This entry seeks the biaxial strain in the (010) plane at which AlHO2 (Cmc2_1) has a band gap of 7.13 eV. A deviation of 0.01 eV is accepted. The runs use HSE06@PBE in GPAW. Before these calculations, all structures were relaxed with PBE+D3(BJ). Only the settings -0.8, 0, +0.8 and +1.6 % are available for runs.

Starting at 0 % gives a value of 7.22 eV.

The target is lower. With one run only, the way to go is unclear. The next run is at +1.6 %. It gives 7.13 eV. This is close enough to the target. No further runs are needed.